For WO3 (P6/mmm) we ask which share of W replaced by Mo gives a density of 5.39 g/cm³ within 0.10 g/cm³. The answer comes from a series of SevenNet-l3i5 calculations carried out in SevenNet. We can only run the calculation at the following settings: 0, 33.3, 66.7 and 100 %.

We start at 66.7 % and obtain 4.62 g/cm³. Since the result is too low and one run gives no direction, we add a run at 100 %. It gives 3.85 g/cm³. Fitting a straight line through the last two results gives about 33 %. The next run is at 33.3 %, as close as we can get, and it gives 5.38 g/cm³. That is within the tolerance, and the search ends here.